Selecting from crystals of three elements by band gap

The aim is to find, among 8 crystals of three elements, a crystal whose band gap is 2.662 eV within 0.100 eV. Each candidate is calculated in turn with r2SCAN in the unnamed code. Already available for each candidate is its mean atomic mass, as follows.

| candidate | structure | mean atomic mass (u) |
|---|---|---|
| LiTaO3 | P4/mbm | 47.2 |
| Cu3Ag3Sn2 | Pmm2 | 94.0 |
| LaLuF6 | P2/m | 53.5 |
| Zr3TaC4 | Pm-3m | 62.8 |
| Sc6In2O | Fm-3m | 57.3 |
| V2SiC | P4/mmm | 35.5 |
| Li8Se3O | Pm-3m | 25.7 |
| MgZnO2 | Pmc2_1 | 30.4 |

For crystals of three elements, earlier results show that the band gap is mostly smaller when the mean atomic mass is higher, so the next candidate is chosen with that in mind.

The first candidate is Zr3TaC4, and its band gap comes out as 0.000 eV. Since the value is too low, V2SiC follows, with its lower mean atomic mass of 35.5 u. The result is 0.000 eV. The result is too low. Next is Li8Se3O, whose mean atomic mass is lower at 25.7 u, and it gives 2.955 eV. Linear estimate from the last two results: a mean atomic mass of about 26.7 u. The closest remaining candidate is MgZnO2, at 30.4 u, giving 2.661 eV. This crystal meets the target within the tolerance, which ends the search.